Which of 11 crystals of space group I4mm that contain germanium has a density of states near the Fermi level of 0.758 states/eV per atom, within 0.010 states/eV per atom? The density of states near the Fermi level is determined for one candidate at a time with CP2K 2026.2 using PBEsol. The table below lists the mean nearest-neighbour distance of each candidate, taken from earlier calculations.

```json
[
  {"candidate": "NbW2Si3Ge3", "mean nearest-neighbour distance (Å)": 2.66},
  {"candidate": "CoW2Si3Ge3", "mean nearest-neighbour distance (Å)": 2.53},
  {"candidate": "TaW2Si3Ge3", "mean nearest-neighbour distance (Å)": 2.66},
  {"candidate": "MoSiGe", "mean nearest-neighbour distance (Å)": 2.63},
  {"candidate": "WSiGe", "mean nearest-neighbour distance (Å)": 2.64},
  {"candidate": "VW2Si3Ge3", "mean nearest-neighbour distance (Å)": 2.60},
  {"candidate": "VSiGe", "mean nearest-neighbour distance (Å)": 2.59},
  {"candidate": "LaRhGe3", "mean nearest-neighbour distance (Å)": 2.59},
  {"candidate": "HfW2Si3Ge3", "mean nearest-neighbour distance (Å)": 2.67},
  {"candidate": "TaSiGe", "mean nearest-neighbour distance (Å)": 2.72},
  {"candidate": "LaCo2SiGe", "mean nearest-neighbour distance (Å)": 2.46}
]
```

Among crystals of space group I4mm that contain germanium, earlier results indicate that a larger mean nearest-neighbour distance mostly goes together with a lower density of states near the Fermi level, which served as a guide in selecting the next candidate.

1. The first calculation, for WSiGe, returns 0.179 states/eV per atom.
2. The value lies below the target, which points to a candidate whose mean nearest-neighbour distance is smaller. For LaCo2SiGe, with 2.46 Å, the result is 0.761 states/eV per atom.

This crystal is therefore the one that was sought, and the search ended there.